Which of 13 films that contain selenium has an electron affinity of 3.796 eV, within 0.060 eV? The electron affinity is calculated with r2SCAN+rVV10 in VASP, one candidate at a time. Geometries come from an earlier relaxation with PBEsol.

For every candidate, the band gap is already available from previous calculations and is listed below.

```json
[
  {"candidate": "GaCuSeS(11-20)", "crystal structure": "P3m1", "film": "7.7 Å", "band gap (eV)": 0.96},
  {"candidate": "Ge2SnSe2S(11-20)", "crystal structure": "P3m1", "film": "4.0 Å", "band gap (eV)": 1.29},
  {"candidate": "MgZnSe2(11-20)", "crystal structure": "P3m1", "film": "8.2 Å", "band gap (eV)": 2.96},
  {"candidate": "Hg2TeSe(110)", "crystal structure": "Pmc2_1", "film": "3.9 Å", "band gap (eV)": 1.13},
  {"candidate": "Pb5Te4Se(11-20)", "crystal structure": "R-3m", "film": "4.5 Å", "band gap (eV)": 1.35},
  {"candidate": "Pb4TeSe2S(100)", "crystal structure": "I4/mmm", "film": "9.2 Å", "band gap (eV)": 0.56},
  {"candidate": "CsInSe3(100)", "crystal structure": "P2_1/c", "film": "8.0 Å", "band gap (eV)": 2.20},
  {"candidate": "Pb4Se3S(110)", "crystal structure": "P4/mmm", "film": "6.0 Å", "band gap (eV)": 1.64},
  {"candidate": "CdPbTeSe(11-20)", "crystal structure": "R3m", "film": "4.3 Å", "band gap (eV)": 1.82},
  {"candidate": "NiTeSe(11-20)", "crystal structure": "P3m1", "film": "3.7 Å", "band gap (eV)": 0.15},
  {"candidate": "Li2Ga2SeS3(11-20)", "crystal structure": "–", "film": "8 Å, Se at the surface", "band gap (eV)": 2.40},
  {"candidate": "GaAgSeS(010)", "crystal structure": "Cc", "film": "8.2 Å", "band gap (eV)": 1.84},
  {"candidate": "Be3Te2Se(110)", "crystal structure": "–", "film": "12 Å, Se at the surface", "band gap (eV)": 2.02}
]
```

Guide for the choice: in earlier results for films that contain selenium, the electron affinity was mostly smaller where the band gap was larger. We start with GaCuSeS(11-20) and obtain 4.338 eV. Since that is too high, CdPbTeSe(11-20), with a larger band gap of 1.82 eV, is next. Result: 3.437 eV. From the last two results, a linear estimate puts the target near a band gap of 1.48 eV. The next candidate is therefore Pb5Te4Se(11-20), with 1.35 eV. It gives 3.507 eV. The result is below the target. We move to a smaller band gap and take Hg2TeSe(110) (1.13 eV), which gives 4.156 eV. A straight line through the last two results gives a target band gap of about 1.25 eV. Ge2SnSe2S(11-20), at 1.29 eV, is the closest one left and yields 3.789 eV. It meets the target 3.796 eV, and the search ends with this crystal.